## Searching crystals of space group Pnma for a chosen shear modulus

This page tracks a search among 14 crystals of space group Pnma. The goal is a shear modulus of 27.6 GPa, give or take 4.0 GPa. Candidates are calculated one by one with MACE-MPA-0+D3(BJ) in MACE 0.3.16.

The table below shows the mean nearest-neighbour distance for each candidate. These values come from earlier calculations.

| candidate | mean nearest-neighbour distance (Å) |
|---|---|
| Al2SnO5 | 1.8131 |
| Sb2Te3 | 2.9148 |
| Zn2BrN | 2.0668 |
| Sb2SeS2 | 2.5698 |
| Li3NO4 | 1.5926 |
| LaLuSe3 | 2.7816 |
| Lu3NbO7 | 2.0755 |
| AlHO2 | 1.3737 |
| MgGeO3 | 1.9303 |
| Y3NbO7 | 2.1088 |
| Y2Se2O | 2.4673 |
| Al2GeO5 | 1.7646 |
| ScTa3O9 | 1.9921 |
| Sb2Se2S | 2.6338 |

We pick candidates using earlier results for crystals of space group Pnma. In that group, a larger mean nearest-neighbour distance mostly means a lower shear modulus. First up is Lu3NbO7, with a shear modulus of 75.1 GPa. Too high. We move to a larger mean nearest-neighbour distance and try Sb2SeS2 (2.5698 Å). The result is 13.9 GPa. Drawing a straight line through the last two results gives a mean nearest-neighbour distance of about 2.4591 Å. We pick Y2Se2O, whose mean nearest-neighbour distance of 2.4673 Å is closest. It gives 30.4 GPa. This is the crystal the search was after. It took three runs to find it.